**Adjusting pressure to reach a chosen volume per atom in HfZn2SnO6 (R3)**

Goal for HfZn2SnO6 (R3): find the pressure that gives a volume per atom of 10.93 Å³, to within 0.04 Å³. Runs are done in GPAW at the PBEsol level. We can set up runs at 0, 4, 8 and 16 GPa and at no other setting.

The first setting tried is 0 GPa, which gives 11.38 Å³.

Current value too high. As pressure lowers the volume per atom, 4 GPa is the setting to try now. It gives 11.15 Å³.

Drawing a straight line through the two latest results points to roughly 7.8 GPa. At 8 GPa, the nearest setting, the value is 10.94 Å³.

That is within the tolerance of the target, so the search stops here.

Each run from the steps above appears here in sequence.

```
pressure (GPa),volume per atom (Å³)
0,11.38
4,11.15
8,10.94
```